### Biaxial strain in the (010) plane as a means of setting the density of TaNbAsP (Pc)

At which biaxial strain in the (010) plane does the density of TaNbAsP (Pc) attain 9.453 g/cm³, within a tolerance of 0.020 g/cm³? This question is addressed by MACE-MPA-0 calculations in MACE. The set of settings at which runs were possible comprises -1.6, -0.8, 0, +0.8 and +1.6 % and no others.

We begin at -0.8 %, which gives 9.664 g/cm³. The value obtained so far is too high. Since stretching a crystal usually lowers its density, the next run used +0.8 %, which gave 9.448 g/cm³. With this result inside the tolerance, the search is complete after two runs in total.